To find a crystal among 12 crystals of two elements with a density of 4.614 g/cm³ (within 0.400 g/cm³), I calculated candidates one at a time using PBE in the unnamed plane-wave code.

The table lists the known mean atomic mass for each candidate.

```
candidate    structure  mean atomic mass (u)
YHf2            I4/mmm                   149
ReBi3       Cu3Au type                   203
GaAs3             P3m1                    74
Zr3C2           P4/mmm                    60
Zr4Cl            Pm-3m                    80
CuRe2           P6/mmm                   145
Al3As2           Pn-3m                    46
In2S              P6mm                    87
CdH2          fluorite                    38
CoSn       zinc blende                    89
V4Si            P6/mmm                    46
LaMn3       Cu3Au type                    76
```

For crystals of two elements, earlier results suggest that a higher mean atomic mass usually comes with a higher density, so the choice follows that trend.

For In2S, the first candidate, the calculation gives 5.252 g/cm³. Since the result is above the target, I picked Zr4Cl, with a lower mean atomic mass of 80 u, and got 5.899 g/cm³. Here Zr4Cl breaks the rule of thumb, moving away from the target, so more than mean atomic mass matters. To bring the value down, GaAs3 is next, as its mean atomic mass is lower (74 u). The result is 5.330 g/cm³. That is too high, so a crystal with a lower mean atomic mass comes next: Zr3C2, whose mean atomic mass is 60 u. It gives 4.772 g/cm³. It falls within the tolerance, so the crystal has been found.